We seek a crystal among 10 crystals that contain copper with a maximum zone-centre phonon frequency without LO shift of 273.6 cm⁻¹, within 20.0 cm⁻¹. The maximum zone-centre phonon frequency without LO shift is computed for one candidate at a time. The calculations use N12 in VASP 6.6.1. Below, each candidate appears with its known mean atomic mass.

```
candidate,structure,mean atomic mass (u)
Cu3Pd,I4/mmm,74
CuBC4N4,P-43m,18
NiCuPdSb,Pmmm,88
BeCu3Te4,P-43m,89
InCuSe2,I-42d,84
MgCu2GeSe4,I-42m,67
BeCu3O4,P-43m,33
InNiCuPd,Pmmm,86
Cu2ZnSnS4,I-42m,55
InCuSe2,P3m1,84
```

For crystals that contain copper, mean atomic masses and maximum zone-centre phonon frequencies without LO shift mostly move in opposite directions in earlier results. So a higher mean atomic mass points to a lower maximum zone-centre phonon frequency without LO shift. The choice follows this rule. First candidate: BeCu3O4, with a maximum zone-centre phonon frequency without LO shift of 762.7 cm⁻¹. Too high. The next candidate needs a higher mean atomic mass. We take Cu2ZnSnS4, at 55 u. The result is 350.6 cm⁻¹. The last two results define a straight line. It reaches the target at a mean atomic mass of roughly 59 u. The nearest candidate left is MgCu2GeSe4, at 67 u, which gives 284.7 cm⁻¹. This crystal is the one we were looking for. The search ends.